Search over shear strain between [110] and [001] for a target minimum direct gap of AlP (zinc blende)

Calculations with WC, performed in FLEUR, were used to establish at which shear strain between [110] and [001] the minimum direct gap of AlP (zinc blende) came to 2.926 eV within a tolerance of 0.010 eV. Structural relaxation had been carried out separately, with r2SCAN, prior to these calculations. Runs were possible only at the following settings: 0, +1.5, +3 and +4.5 %.

A first calculation was carried out at 0 % and gave 3.094 eV.
Because the opening run sat at an extreme of the range and its result exceeded the target, the search continued from the one side left open. Setting +1.5 % was tried next and yielded 3.021 eV.
A linear estimate put the target at approximately +3.5 %. The closest setting that could be used was +3 %, where the result was 2.924 eV.
As this was within the tolerance, the search stopped at that point.